### A worked search through crystals that contain gallium for a given band gap

Here it is shown how one of 15 crystals that contain gallium can be found with a band gap within 0.10 eV of 2.24 eV. Each calculation is made with WC in Quantum ESPRESSO 7.5 and covers a single candidate. For the relaxation of the crystal structures, which was done before these calculations, PBEsol had been used. Before the search is started, the mean atomic mass is known for every candidate, as shown below.

| candidate | structure | mean atomic mass (u) |
|---|---|---|
| Sc2Al2GaInN6 | Cm | 34.4 |
| GaInO3 | R-3 | 46.5 |
| ScGaIn2N4 | P-42m | 50.0 |
| Al4GaInN6 | Cm | 31.4 |
| LiGa4Fe6 | R-3m | 56.4 |
| La2GaNi2As | Imm2 | 90.0 |
| NaGaO2 | R-3m | 31.2 |
| NbGaNi2 | P4/mmm | 70.0 |
| LuAlGa2O6 | R3 | 43.7 |
| Al3GaSb4 | I-42m | 79.7 |
| YGa4BN6 | P3m1 | 38.6 |
| Sc3Zn2GaO8 | R-3m | 33.1 |
| GaInN2 | R-3m | 53.1 |
| AlGaPN | P3m1 | 35.4 |
| GaIn3N4 | Cm | 58.8 |

From earlier results it is known that, for crystals that contain gallium, the band gap is mostly smaller when the mean atomic mass is higher. This rule, which is limited to crystals that contain gallium, is followed here.

A value of 0.00 eV is obtained for GaIn3N4, the first candidate. The result lies below the target. For this reason NaGaO2 is taken next, as its mean atomic mass is lower (31.2 u). A value of 3.16 eV is obtained. A straight line through the last two results puts the target at a mean atomic mass of about 39.2 u. Of the remaining candidates, YGa4BN6 comes nearest, with 38.6 u, and gives 1.54 eV. A linear estimate from the last two results gives a mean atomic mass of about 35.4 u for the target. Among those left, AlGaPN is nearest with 35.4 u. It gives 0.00 eV. With AlGaPN, the search has moved away from the target, contrary to the rule of thumb. Mean atomic mass is thus only a rough guide, and further candidates are tried. A lower mean atomic mass should bring the value up, so Al4GaInN6 is chosen, with 31.4 u. Its result is 2.25 eV. The crystal that was sought has thus been found.